Which of 10 crystals of space group C222 reaches a longitudinal speed of sound of 7.8 km/s, within 0.1 km/s? Candidates are calculated one after another with SevenNet-0 in SevenNet.

Mean atomic mass is already known for each candidate:

| candidate | mean atomic mass (u) |
|---|---|
| Zr2HfNbO8 | 48.49 |
| In6P5N | 71.48 |
| ZnCd3HgTe4Se | 119.26 |
| ZrHfNb2O8 | 48.63 |
| In6SbAsP4 | 84.12 |
| AlIn3Tl2Sb6 | 125.90 |
| Ta2WSi6 | 79.36 |
| Ga6P5N | 48.93 |
| W2MoSi6 | 70.24 |
| Al6P5N | 27.56 |

Earlier results for crystals of space group C222 show that those with a higher mean atomic mass mostly have a lower longitudinal speed of sound. This guides the choice of the next candidate.

First run: ZrHfNb2O8, giving 5.7 km/s.

The value is too low. Al6P5N, whose mean atomic mass is lower at 27.56 u, gives 7.7 km/s.

This is close enough to 7.8 km/s. The crystal sought has been found after two runs.